# Adjusting the thickness of a film with (10-11) faces to reach a set band gap in ZnGeO3 (R-3)

The aim was to find the thickness of a film with (10-11) faces for which ZnGeO3 (R-3) has a band gap of 1.810 eV, to a tolerance of 0.008 eV. Calculations were carried out with LDA in SIESTA 5.4.2. The crystal structures used in these calculations had previously been relaxed with HSE06. Runs are available at 4.1, 8.2, 12.4 and 16.5 Å and at no other settings.

The search started at 16.5 Å, where the value obtained was 1.794 eV. The result at the limiting setting was too low, which left a single direction open for the search. The value obtained with 12.4 Å was 1.795 eV.

The last step moved in the right direction but not far enough, so the next calculation was made further on, at 8.2 Å. It gave 1.816 eV. The result is within the tolerance, and no further runs were needed. In total the search took three runs.